### Which of the crystals that contain aluminium reaches the wanted minimum optical phonon frequency

Calculations with PBE in GPAW are used to find which of 10 crystals that contain aluminium has a minimum optical phonon frequency of 49.28 cm⁻¹. Candidates are taken one by one, and a deviation of up to 5.00 cm⁻¹ is accepted.

The table below gives the volume per atom of every candidate, taken from earlier calculations.

| candidate | volume per atom (Å³) |
|---|---|
| LiAl2Rh (Heusler) | 13.8 |
| AlTlAsP (R3m) | 25.7 |
| AlGaBiAs (R3m) | 28.5 |
| Al3InAs4 (P-4m2) | 24.9 |
| Al5Ni (P4/mmm) | 15.0 |
| Al2Sn (CdI2 type) | 20.9 |
| AlNiCu2 (P2/m) | 12.2 |
| ZnAlPt (half-Heusler) | 17.6 |
| Al4SbAsP2 (P-42m) | 23.7 |
| AlInS3 (R3c) | 19.9 |

Among crystals that contain aluminium, a larger volume per atom mostly goes with a lower minimum optical phonon frequency, according to earlier results. The search uses this as a guide.

First comes AlGaBiAs, with a minimum optical phonon frequency of 43.18 cm⁻¹. The value lies below the target, so the next candidate needs a smaller volume per atom. AlTlAsP, with 25.7 Å³, gives 53.40 cm⁻¹. With 53.40 cm⁻¹, AlTlAsP meets the target. In total, two runs were made.